For Ti3WSi4 (Pm) we ask which strain along [100] under uniaxial stress gives a uniaxial stress of -2.8 GPa within 0.3 GPa. The answer comes from a series of PET-OMat-S calculations carried out in UPET 0.3.1. The available settings are -1, -0.5, +0.5 and +1 %, and no others can be used for a run.

At -0.5 %, the starting point, the result is -1.4 GPa. At this point the value is too high. Recall that more stretching needs more tensile stress. Following this, we move to -1 %, which gives -2.9 GPa.

This matches the target of -2.8 GPa within the tolerance, so the search stops after two runs. To hit -2.8 GPa exactly, interpolation between the runs suggests about -0.967 %.